## Screening crystals of space group P3m1 by maximum zone-centre phonon frequency without LO shift

Using PET-OMat-S in UPET, we calculate the maximum zone-centre phonon frequency without LO shift of 13 crystals of space group P3m1 one after the other until one of them comes within 20.0 cm⁻¹ of 626.4 cm⁻¹.

For each candidate, the volume per atom from earlier calculations is listed here.

```
candidate    volume per atom (Å³)
MgCoO2                      12.25
Be3HgSeS3                   17.60
Co5Ir5Ru2                   13.07
Zn5Hg3Se8                   26.19
PdPt2Mo3Si3                 17.53
MgZn2CdS4                   22.37
CaBe2CS                     12.93
LaYS3                       25.21
NbSnPbC                     21.71
Hf2NbCN2                    11.71
TiWC2                       11.84
CuAuBiSb                    23.12
Pb2TeSe                     40.92
```

In crystals of space group P3m1, as earlier results show, the maximum zone-centre phonon frequency without LO shift mostly decreases as the volume per atom becomes larger. This served as our guide in the search.

1. We start with LaYS3, which gives 278.8 cm⁻¹.
2. The result is below the target. We therefore pick Co5Ir5Ru2, whose volume per atom is smaller at 13.07 Å³, and obtain 270.0 cm⁻¹.
3. Here the result for Co5Ir5Ru2 went against the trend in volume per atom, moving away from the target. We take this into account and continue. Since the value is too low, the next choice is Hf2NbCN2, with a smaller volume per atom of 11.71 Å³. Its result is 628.2 cm⁻¹.

Since this crystal meets the target, we stop here.